The question was which of 11 crystals that contain titanium had a density of 7.82 g/cm³, within 0.20 g/cm³. The density was calculated for one candidate at a time with PBE in the unnamed code.

Each candidate's mean atomic mass had been known before the search and is given here.

```json
[
  {"candidate": "Ti6AlN7 (C2/m)", "mean atomic mass (u)": 29.45},
  {"candidate": "Ti3GeO8 (P4/mmm)", "mean atomic mass (u)": 28.69},
  {"candidate": "ZrTiTa2Si3Ge (Pm)", "mean atomic mass (u)": 82.23},
  {"candidate": "TiSi2 (fluorite)", "mean atomic mass (u)": 34.68},
  {"candidate": "TiPdGe (P-62m)", "mean atomic mass (u)": 75.64},
  {"candidate": "TiTaRu2Si4 (P2/m)", "mean atomic mass (u)": 67.91},
  {"candidate": "Ti2SiGe (C2/m)", "mean atomic mass (u)": 49.11},
  {"candidate": "TiVSi2 (Pmmm)", "mean atomic mass (u)": 38.74},
  {"candidate": "HfTi2Pb3O9 (P4mm)", "mean atomic mass (u)": 69.32},
  {"candidate": "Ba3Ti2SnO9 (P4/mmm)", "mean atomic mass (u)": 51.36},
  {"candidate": "TiAl (P4/mmm)", "mean atomic mass (u)": 37.42}
]
```

Among crystals that contain titanium, a higher mean atomic mass had mostly gone with a higher density in earlier results. The choice was guided by this.

The search began with Ba3Ti2SnO9, which gave 6.31 g/cm³. Since the value fell short of the target, the next candidate was TiTaRu2Si4, with a higher mean atomic mass of 67.91 u. Its result was 7.77 g/cm³. TiTaRu2Si4 met the target with 7.77 g/cm³, after two runs.